We ask at which biaxial strain in the (0001) plane the strain normal to the plane of CdTe (P3_121) reaches 1.331 %, within 0.100 %, and answer with Stillinger-Weber calculations in LAMMPS. Runs are available at -1.5, -0.75, +0.75 and +1.5 % and at no other setting.

A first calculation at −0.75 % gives 0.713 %. It is known that a crystal that is stretched in a plane usually gets thinner across it. As the present result is too low, the search continues with −1.5 % and finds 1.392 %. With this the search reaches 1.331 % within the tolerance and stops.